Screening of films that contain aluminium for a given band gap

We sought the crystal among 9 films that contain aluminium whose band gap is 2.07 eV, within 0.08 eV. The band gap was calculated for one candidate at a time with PBEsol in GPAW 26.7.0.

The table below lists the mean nearest-neighbour distance of each candidate, taken from earlier calculations.

| candidate | crystal structure | film | mean nearest-neighbour distance (Å) |
|---|---|---|---|
| Al2Au(111) | antifluorite | 6.9 Å | 2.58 |
| AlAgSeS(010) | Cc | 4.1 Å | 2.34 |
| Al2Ga3Sb4As(010) | Cm | 6.4 Å | 2.58 |
| Al3BiSbAs(11-20) | P3m1 | 4.3 Å | 2.54 |
| Al2InSbAs2(010) | Imm2 | 4.2 Å | 2.49 |
| Sc2Al3InN6(10-10) | P31m | 9.8 Å | 1.92 |
| Al2GaInTe3Se(010) | Immm | 8.8 Å | 2.82 |
| Al4GaAs5(010) | Cm | 4.0 Å | 2.40 |
| Al2CuRu(110) | Cmme | 8.6 Å | 2.50 |

For films that contain aluminium, earlier results indicate that the band gap is mostly smaller where the mean nearest-neighbour distance is larger. The choice of candidates follows this trend. The first candidate was Al2Au(111), with a band gap of 0.00 eV. To raise the result, the next candidate needed a smaller mean nearest-neighbour distance. Sc2Al3InN6(10-10), with 1.92 Å, gave 2.11 eV. It is therefore the crystal that was looked for. The search required two runs.